## Screening of crystals that contain aluminium by density

Which of 11 crystals that contain aluminium has a density of 4.05 g/cm³, within 0.20 g/cm³? The density is calculated with PBEsol in SIESTA, one candidate at a time.

The mean atomic mass of each candidate is already known and is listed below.

```
candidate	structure	mean atomic mass (u)
Al2AsP	R3m	40
AlCoNiPt	Pmmm	85
LaAl4	I4/mmm	49
Ta2AlRhO8	Imm2	52
Al2GaAs2P	P3m1	51
AlIn2As3	Imm2	80
LaAl2Ni	Cmmm	63
Al2Ga3Sb2As2P	Cm	69
Al5CuWMo	P4/mmm	60
AlGa2SbP2	P3m1	58
Al10WMo	P312	46
```

The choice is guided by earlier results for crystals that contain aluminium, in which a higher mean atomic mass mostly coincides with a higher density.

Starting with Al2AsP, the result is 3.02 g/cm³. The result falls short of the target. The next candidate therefore has a higher mean atomic mass: LaAl4 (49 u), which gives 3.94 g/cm³. This result lies within the tolerance, so this crystal is the one looked for.